Calculations with PBEsol in VASP 6.6.1 are used to search 10 crystals that contain phosphorus for one whose Grüneisen parameter comes to 0.766, allowing a deviation of 0.030, with one candidate calculated at a time. As a starting point, the table below collects the formation energy of each candidate, as obtained in earlier calculations.

| candidate | formation energy (eV/atom) |
|---|---|
| SrCaPd4P4 (Cmmm) | -0.90 |
| K2CuP (Cmcm) | -0.32 |
| Ga3BP4 (P-43m) | -0.28 |
| GaIn2Sb2P (I-4m2) | -0.10 |
| BaIr2P2 (I4/mmm) | -0.90 |
| Al3SbAsP (Cm) | -0.34 |
| Ga4P3N (P-43m) | -0.31 |
| YP (rock salt) | -1.68 |
| AlGa3P4 (P-43m) | -0.45 |
| Sc4As3P (Pm-3m) | -1.44 |

Previous results for crystals that contain phosphorus suggest an opposing trend: where the formation energy is higher, the Grüneisen parameter is mostly smaller, and the search draws on this.

For the first candidate, BaIr2P2, the result is 1.397. The result is too high, so a candidate with a higher formation energy is needed, and Ga4P3N, at -0.31 eV/atom, gives 0.763. This is accordingly the crystal that the search set out to find.